Finding the share of Ga replaced by Al that gives Ga2TeS2 (I4_1md) the right mean nearest-neighbour distance

Calculations with WC in GPAW are used to track down the share of Ga replaced by Al at which the mean nearest-neighbour distance of Ga2TeS2 (I4_1md) comes to 2.3511 Å, allowing a margin of 0.0010 Å. Runs are available at 0, 25, 50, 75 and 100 % and at no other settings.

The search begins at 0 %, where the result is 2.3606 Å.

The search began at the edge of the range, where the result turned out too high. That narrowed the options to settings on one side only, and the following run, with 25 %, gives 2.3515 Å.

This result is close enough to the target of 2.3511 Å, and the search stops.